The density of states near the Fermi level is to be 0.91 states/eV per atom, within 0.03 states/eV per atom, for one of 13 crystals of space group Pmmm. Candidates are calculated singly with LDA, using FLEUR. Structural relaxation had been carried out beforehand with PBEsol.

Known values of mean atomic mass for the candidates:

| candidate | mean atomic mass (u) |
|---|---|
| TiTaSi2 | 71 |
| Mn2AlAu | 83 |
| AlCuRh | 64 |
| Co4PdPt3 | 116 |
| Zr2TiTaSi4 | 65 |
| CoNiIrMo | 101 |
| CoNiPt2 | 127 |
| AlCuAg | 66 |
| Al3Co4Ge | 49 |
| HfTi3Si4 | 54 |
| ZrTi2NbSi4 | 49 |
| AlCoCu | 50 |
| AlFePtRh | 95 |

For crystals of space group Pmmm, earlier results show the density of states near the Fermi level is mostly higher where the mean atomic mass is higher. That points the way.

1. Candidate 1 is Zr2TiTaSi4, with a density of states near the Fermi level of 0.50 states/eV per atom.
2. Since the value falls short of the target, we choose a higher mean atomic mass: CoNiIrMo (101 u), which gives 1.07 states/eV per atom.
3. From the last two results, a straight line places the target at about 91 u in mean atomic mass. We take AlFePtRh (95 u) and obtain 1.04 states/eV per atom.
4. A linear estimate from the last two results gives a mean atomic mass of roughly 69 u. The closest remaining candidate is TiTaSi2, at 71 u, which gives 0.56 states/eV per atom.
5. The linear estimate for the mean atomic mass is about 88 u. The nearest candidate left is Mn2AlAu (83 u), giving 0.91 states/eV per atom.

That matches the target within the tolerance, and the search is complete after five runs.